## Determination of the pressure that yields a target density in ZnTe (zinc blende)

The target is a density of 6.174 g/cm³ for ZnTe (zinc blende), within 0.020 g/cm³. The corresponding pressure is located by a sequence of bond-order calculations in LAMMPS. Calculations can be carried out only at 0, 1.5, 3 and 4.5 GPa.

The search begins at 3 GPa, where the value is 6.117 g/cm³. The current value is too low. It is known that pressure raises the density. The search therefore moves to 4.5 GPa, which yields 6.234 g/cm³. The search ends without a suitable setting. Although 6.174 g/cm³ lies between the results for the adjacent settings 3 GPa and 4.5 GPa, both fall outside the tolerance. The nearer result is that for 3 GPa, 6.117 g/cm³, and a straight line between the two reaches the target at about 3.7 GPa.